The question was which of 10 crystals of space group P3m1 that contain phosphorus has a Debye temperature of 287.9 K, within 7.0 K. The Debye temperature had to be calculated with LDA in CP2K for one candidate at a time. From earlier calculations, the mean nearest-neighbour distance of every candidate is already known. The values are as follows.

```
candidate  mean nearest-neighbour distance (Å)
Al2GaSb2P                               2.4882
ScAlP2                                  2.3932
Al3AsPN                                 2.1303
Al2InAsP2                               2.4111
Ga3SbP2                                 2.3800
AlGaInP3                                2.3674
GaBSbP                                  2.1340
In2AsP                                  2.5551
B3SbAsP                                 2.0197
Al2GaAs2P                               2.3931
```

In earlier results for crystals of space group P3m1 that contain phosphorus, the mean nearest-neighbour distances and Debye temperatures mostly move in opposite directions, a larger mean nearest-neighbour distance going with a lower Debye temperature. I used this when choosing among the candidates. I began with B3SbAsP, whose Debye temperature came out as 661.6 K. As the value was too high, I moved to In2AsP, whose mean nearest-neighbour distance of 2.5551 Å is larger. It gave 265.1 K. The last two results, taken on a straight line, point to a mean nearest-neighbour distance of about 2.5243 Å. With 2.4882 Å, Al2GaSb2P comes nearest of the remaining candidates, and its result was 328.9 K. I regret that the search ended without finding a crystal that meets the requirement. By the rule that guided it and by the results obtained, the mean nearest-neighbour distance of the wanted crystal should fall between 2.4882 Å and 2.5551 Å. No untried candidate lies in that interval. Of all the crystals computed, In2AsP came closest, with 265.1 K.